### Search among crystals of space group Amm2 that contain sulfur for a target volume per atom

From a set of 9 crystals of space group Amm2 that contain sulfur, a crystal with a volume per atom of 24.9 Å³, allowing a deviation of 0.2 Å³, is to be found. Each candidate is calculated individually in CP2K 2026.2 at the PBE+D3 level. Before the search, the mean atomic mass of each candidate is already available, as shown in the following table.

| candidate | mean atomic mass (u) |
|---|---|
| ZnCd3SeS3 | 72.22 |
| Cd4SeS3 | 78.10 |
| CuBiS2 | 84.16 |
| Zn3CdSeS3 | 60.46 |
| CuSbS2 | 62.36 |
| Zn4Se3S | 66.31 |
| CuPS2 | 39.66 |
| Zn2Cd2SeS3 | 66.34 |
| Zn4Te2SeS | 78.47 |

Among crystals of space group Amm2 that contain sulfur, earlier results show that the volume per atom is mostly larger where the mean atomic mass is higher. The candidates are chosen with this in mind. The first candidate is Zn4Se3S, for which a volume per atom of 22.0 Å³ is obtained. The last result falls short of the target. A candidate with a higher mean atomic mass is therefore calculated: Cd4SeS3 (78.10 u), which yields 26.4 Å³. From the last two results, a linear estimate points to a mean atomic mass of roughly 74.08 u. Among those left, ZnCd3SeS3 is closest with 72.22 u. It returns 24.8 Å³. This crystal is therefore accepted as the one looked for, and the search is concluded.